Searching sheets that contain tin for a target ionisation energy

Which of 11 sheets that contain tin has an ionisation energy of 4.545 eV, within 0.050 eV? The ionisation energy is calculated with LDA in GPAW, one candidate at a time. The geometries used here were relaxed with r2SCAN+rVV10 in an earlier step.

The band gap of every candidate is known from earlier calculations:

```
candidate           form  band gap (eV)
GeSnSb4Te8      2 layers            0.4
SnPHO3          2 layers            3.6
PtSnSe4     single layer            0.8
SnO             2 layers            2.1
HfSnO3          2 layers            2.5
Sn2TeSe     single layer            0.9
MgSnP2S6        2 layers            1.7
GeSnSeS         2 layers            0.9
GeSnBi4Te8      2 layers            0.6
SnPS3           3 layers            1.5
SnTe            2 layers            0.5
```

The choice draws on earlier results for sheets that contain tin: there, a larger band gap usually comes with a higher ionisation energy. The first run, on SnTe, yields 4.294 eV. A larger band gap should raise the result, so Sn2TeSe (0.9 eV) follows and gives 4.546 eV. This is the crystal the search was looking for.